## Setting the lattice parameter c of Nb5Si3 (P6_3/mcm) by pressure

At what pressure does the lattice parameter c of Nb5Si3 (P6_3/mcm) come to 5.1896 Å, to within 0.0040 Å? I looked for it with PET-OMAD-S, run in UPET. I can only run it at 0, 2, 4, 6 and 8 GPa.

Starting at 0 GPa, I got 5.2130 Å. Right now the value is too high. Since pressure usually shortens the lattice parameters, I moved to 4 GPa. The value there is 5.1693 Å. A linear estimate through the last two runs points to about 2.1 GPa. 2 GPa is the nearest setting available, and it gives 5.1908 Å. At 2 GPa I get 5.1908 Å, which is within tolerance. That ends the search after three runs.

Below are all the runs I just described, in the order they were made.

| pressure (GPa) | c (Å) |
|---|---|
| 0 | 5.2130 |
| 4 | 5.1693 |
| 2 | 5.1908 |